Calculations with EAM in LAMMPS 22 Jul 2025 were used to determine at which biaxial strain in the (10-10) plane the mean nearest-neighbour distance of Ru (hcp) comes to 2.6308 Å, within 0.0030 Å. Runs are available at -2.4, -1.6, -0.8 and 0 % and at no other settings, which means the setting in question can only be one of these.

Starting at 0 %, the calculation gives 2.6522 Å. It is known that stretching a crystal usually moves its atoms apart. With the current value too high, this pointed the search toward -1.6 %, and the run there gave 2.6211 Å.

Drawing a straight line through the two most recent points puts the target at roughly -1.10 %, and the run at -0.8 %, the nearest available setting, yields 2.6365 Å. The search ended without a setting inside the tolerance. Between the neighbouring settings -1.6 % and -0.8 %, the results bracket 2.6308 Å, yet both miss it by too much. The closest is -0.8 % with 2.6365 Å, while linear interpolation places the target near -1.10 %.